The aim is to find, among 9 films that contain zinc, one with a work function of 4.00 eV, within 0.05 eV. Candidates are calculated one after the other with PBEsol in VASP 6.6.1. Previous calculations provide the following mean nearest-neighbour distance for the candidates.

```json
[
  {"candidate": "ZnIn2(101)", "crystal structure": "I4/mcm", "film": "10.5 Å", "mean nearest-neighbour distance (Å)": 2.7988},
  {"candidate": "Mg2ZnCdS4(11-20)", "crystal structure": "R-3m", "film": "5.5 Å", "mean nearest-neighbour distance (Å)": 2.5017},
  {"candidate": "ZnFeNi2(110)", "crystal structure": "Pmmm", "film": "4.1 Å", "mean nearest-neighbour distance (Å)": 2.3565},
  {"candidate": "Nb3Zn2(001)", "crystal structure": "–", "film": "8 Å, Zn at the surface", "mean nearest-neighbour distance (Å)": 2.7810},
  {"candidate": "LiZn3(0001)", "crystal structure": "P6_3/mmc", "film": "4.3 Å", "mean nearest-neighbour distance (Å)": 2.6327},
  {"candidate": "ZnNiTe2(10-10)", "crystal structure": "P-3m1", "film": "11.0 Å", "mean nearest-neighbour distance (Å)": 2.6184},
  {"candidate": "LaZnNi(10-10)", "crystal structure": "P-62m", "film": "18.5 Å", "mean nearest-neighbour distance (Å)": 2.6759},
  {"candidate": "GdZnSi(11-20)", "crystal structure": "P-6m2", "film": "8.2 Å", "mean nearest-neighbour distance (Å)": 2.5805},
  {"candidate": "Cs2BaZn6Sn6(100)", "crystal structure": "–", "film": "7 Å, Cs at the surface", "mean nearest-neighbour distance (Å)": 2.8757}
]
```

Among films that contain zinc, a larger mean nearest-neighbour distance has mostly gone with a smaller work function in earlier results. The search uses this as a guide. For Mg2ZnCdS4(11-20), the first candidate, the work function is 4.70 eV. The value is too high. The candidate LaZnNi(10-10) has a larger mean nearest-neighbour distance, 2.6759 Å, and its result is 2.77 eV. By a linear estimate, the target corresponds to a mean nearest-neighbour distance of about 2.5649 Å. Among the remaining crystals, GdZnSi(11-20) at 2.5805 Å is closest. It gives 4.01 eV. The crystal meets the criterion, so no further candidate is needed. Total: three runs.